The search covers 13 crystals that contain phosphorus, looking for a formation energy of -2.076 eV/atom give or take 0.050 eV/atom. Each candidate is calculated in turn, with MACE-MPA-0+D3(BJ) in MACE. The volume per atom of every candidate is already known from earlier calculations. The values are these.

```
candidate,structure,volume per atom (Å³)
Al3Ga2InAs2P4,P1,21.871
AlB3PN3,Cm,11.062
CaMgPCl,R3m,22.468
Al4GaIn5P10,Pm,22.925
Al2GaP3,Imm2,20.202
AgSbP2Se6,C2,25.181
Al4SbAsP2,P-42m,22.590
Al2InAsP2,Imm2,22.661
TaPO4,Cmmm,9.980
Hg2GeSnP4,I-4,23.578
Al2BP3,Imm2,17.012
Ga5As3P2,R3m,21.781
Al3AsP2,Cc,20.935
```

Earlier results for crystals that contain phosphorus show that those with a larger volume per atom mostly have a higher formation energy. This guides the choice here, though the rule is drawn from crystals that contain phosphorus only. For Ga5As3P2, the first candidate, the formation energy is -0.349 eV/atom. Too high. The next candidate should have a smaller volume per atom, so TaPO4 (9.980 Å³) is tried. It gives -2.091 eV/atom. This crystal is the one sought. The search is complete after two runs.